**Finding the strain along [100] under uniaxial stress that gives Li4H4SeSO10 (P1) a desired uniaxial stress**

Suppose we need the uniaxial stress of Li4H4SeSO10 (P1) to be -0.41 GPa, within 0.04 GPa. Calculations with PET-MAD-S 1.6 in UPET 0.3.1 tell us which strain along [100] under uniaxial stress achieves this. Calculations are available only at the following settings: -1, -0.5, +0.5 and +1 %.

A first calculation at +1 % yields 0.46 GPa. With the result too high, we can rely on a simple physical fact: more stretching needs more tensile stress. The setting that this suggests next is +0.5 %, and it gives 0.26 GPa. Following a straight line through the previous two results leads to about -1.17 %, so the next run is at -1 %. It gives -0.43 GPa. With that, the target is met within the tolerance, and the search ends.